## Controlling the density of V2C (CdI2 type) with the biaxial strain in the (0001) plane

The task is to find the biaxial strain in the (0001) plane that gives V2C (CdI2 type) a density of 5.801 g/cm³ within 0.009 g/cm³. Each run is a GFN1-xTB calculation in tblite 0.8.0. The set of possible settings is fixed: 0, +0.75, +1.5 and +2.25 %.

The first run is at 0 % and gives 5.858 g/cm³.
So far the value is too high. The next setting follows from the fact that stretching a crystal usually lowers its density, which points to +0.75 %. Its result is 5.802 g/cm³.
That meets the target within the tolerance, and the search ends there.